The aim is to find the biaxial strain in the (0001) plane at which Pt2SnS6 (P-31m) has a strain normal to the plane of 1.59 %, to within 0.30 %. The runs use PBE+D3(BJ) in VASP. Only a fixed set of settings can be run here: -2, -1, +1 and +2 %.

Run one is at +2 % and yields -2.86 %. We are too low at the moment. Since a crystal that is stretched in a plane usually gets thinner across it, +1 % is the sensible next step. It comes out at -1.41 %. The linear estimate from the last two runs is about -1.1 %. The closest available setting is -1 %, and it gives 1.42 %. Good enough. The search is finished.